Among 16 crystals of four elements, one is sought whose volume per atom equals 14.9 Å³ within 0.2 Å³. The candidates are calculated one after the other with PBE+U in VASP. The table below lists the mean atomic mass of each candidate, which is already known.

| candidate | structure | mean atomic mass (u) |
|---|---|---|
| MnTlAg2F7 | Imma | 55.3 |
| Ba2CaMn3O6 | Fmmm | 48.0 |
| CsLiMnO3 | Cmcm | 40.5 |
| CoNiSnO4 | Imma | 42.9 |
| Fe8Ni3CuO16 | C2 | 33.7 |
| Zn4Co3NiO8 | Cm | 39.1 |
| Mg3MnNi3O8 | R-3m | 28.8 |
| Ca2MnNiO5 | Ima2 | 30.4 |
| K2Ni3SnF12 | R-3m | 33.4 |
| MnCrCuO4 | Imma | 33.5 |
| V2ZnNiO7 | C2 | 30.7 |
| CrCu2GeO5 | P4/nmm | 36.9 |
| Cr2Cu2Bi2O9 | P2_1/c | 52.9 |
| GdY2Zn4Sn4 | Immm | 97.4 |
| Sr2NiTeO6 | I4/m | 45.8 |
| Sr2Sc2FeO6 | P1 | 37.9 |

Earlier results for crystals of four elements show that those with a higher mean atomic mass mostly have a larger volume per atom. This guides the choice of candidates. For CoNiSnO4, the first candidate, the calculation gives 11.8 Å³. The value is too low. Taking MnTlAg2F7 next, whose mean atomic mass is 55.3 u and thus higher, gives 16.1 Å³. The last two results suggest, by a linear estimate, a mean atomic mass of about 51.8 u. Cr2Cu2Bi2O9 is closest among those left, at 52.9 u. It yields 14.8 Å³. The result matches the target of 14.9 Å³ within the tolerance, so this crystal is the one looked for, found after three runs.